One of 10 crystals that contain nickel is wanted whose Young's modulus is 239.8 GPa within 5.0 GPa. The Young's modulus comes from MACE-MPA-0 runs in MACE, one crystal per run. Table: volume per atom of each candidate, from earlier calculations.

```
candidate      structure  volume per atom (Å³)
NiPd2PtSi4          P4mm                13.672
Al3InNi2            Fmm2                15.086
ZrNi4Cu            F-43m                12.865
Fe3NiB4               Cm                 7.837
Ni2Pd4Ge3           Amm2                14.349
Co10NiCu            P3m1                10.974
TaNbV2Ni12          Fmm2                11.870
ScNiAs      half-Heusler                16.426
MnFeNiPt          P4/mmm                13.247
Al6CoNiRu           P3m1                15.710
```

Among crystals that contain nickel, a larger volume per atom has mostly gone with a lower Young's modulus in earlier results, and the search uses this.

1. ZrNi4Cu comes first and gives 213.7 GPa.
2. Too low, so next comes a crystal with a smaller volume per atom: TaNbV2Ni12, at 11.870 Å³. It gives 225.0 GPa.
3. A straight line through the last two results gives a target volume per atom of about 10.567 Å³. Co10NiCu, at 10.974 Å³, is the closest one left and yields 228.1 GPa.
4. The result is below the target. We move to a smaller volume per atom and take Fe3NiB4 (7.837 Å³), which gives 353.0 GPa.

After four runs, the search ends without a match. The results so far and the search rule place the wanted volume per atom between 7.837 Å³ and 10.974 Å³, but none of the untried candidates falls in that range. The closest result was that of Co10NiCu, at 228.1 GPa.